The search covers 13 crystals that contain silicon, and ends when a candidate with a density of 7.511 g/cm³, within 0.200 g/cm³, is found. Each SevenNet-0+D3(BJ) calculation is done in SevenNet 0.13.0. For each candidate, the mean atomic mass is known in advance:

```
candidate,structure,mean atomic mass (u)
SiGeN2O,Cm,29
Li2Si2O5,Ccc2,17
HfWSi2O8,Imm2,46
HfTi2SiO8,C2/m,36
Sc2Si2O7,C2/m,23
TiNiSi,half-Heusler,45
Si5GeN8,R-3m,23
TiSiCO6,P2,20
YNbSi2O8,I-4,30
ZrSiGe2O8,C2/m,33
HfSiGe2O8,C2/m,40
Ti2Si3SnO12,P1,27
MgSiN2,I-42d,20
```

The choice is guided by earlier results for crystals that contain silicon: in these, the density is mostly higher where the mean atomic mass is higher.

SiGeN2O is tried first and gives 3.768 g/cm³.

As the result is too low, the search moves to a higher mean atomic mass, choosing TiNiSi (45 u). This gives 5.336 g/cm³.

The value is below the target. The next candidate has a higher mean atomic mass: HfWSi2O8, at 46 u, which gives 7.475 g/cm³.

The search is complete after three runs, as this is the crystal sought.